The target is a maximum zone-centre phonon frequency without LO shift of 639.47 cm⁻¹ for GaInCu2O4 (P-3m1), with a tolerance of 3.00 cm⁻¹. The biaxial strain in the (10-10) plane is varied, and each setting is calculated with PET-OMat-S in UPET. Only the values 0, +0.8, +1.6 and +2.4 % can be sampled in the calculations.

The first run, at 0 %, gives 689.57 cm⁻¹.

Run one used the outermost setting, and the value came out too high. The remaining settings are all on one side. The search moved to +1.6 %. This run gave 656.33 cm⁻¹.

A linear estimate from the last two runs puts the target near +2.41 %. The closest setting is +2.4 %. It gives 639.30 cm⁻¹.

The result is within the tolerance, so the search stops. In total we made three runs.

The runs are collected in the table that follows, in the order they were carried out.

```
strain (%),"max. phonon at Γ, no LO shift (cm⁻¹)"
0,689.57
1.6,656.33
2.4,639.30
```